## Search among crystals of three elements for a set maximum zone-centre phonon frequency without LO shift

The task is to find a maximum zone-centre phonon frequency without LO shift of 694.0 cm⁻¹, within 50.0 cm⁻¹, among 10 crystals of three elements. Candidates are calculated one at a time using PBEsol in VASP. For each candidate, the volume per atom is known from earlier calculations and is shown below.

| candidate | structure | volume per atom (Å³) |
|---|---|---|
| YTaSe4 | P2/c | 24.24 |
| CaMo2As2 | I4/mmm | 19.51 |
| IrCS4 | P2_1/c | 17.58 |
| Sr2PI | R-3m | 33.44 |
| CaRu2Ge2 | I4/mmm | 17.74 |
| TiNbGe4 | F222 | 15.68 |
| Mg2AuAs | Heusler | 18.29 |
| AlHO2 | Pnma | 7.30 |
| TaNbB2 | Amm2 | 11.16 |
| Ta3NbC4 | Cmmm | 10.98 |

Among crystals of three elements, a larger volume per atom has mostly gone with a lower maximum zone-centre phonon frequency without LO shift in earlier results, and the search uses this as a guide.

The first candidate is CaRu2Ge2, and its maximum zone-centre phonon frequency without LO shift comes out as 287.0 cm⁻¹.

Too low. The next choice is TiNbGe4, whose volume per atom of 15.68 Å³ is smaller, and its result is 289.9 cm⁻¹.

The result falls short of the target. We move to a smaller volume per atom and take Ta3NbC4 (10.98 Å³), which yields 684.4 cm⁻¹.

That meets the target of 694.0 cm⁻¹ within the tolerance. The search ends here, after three runs.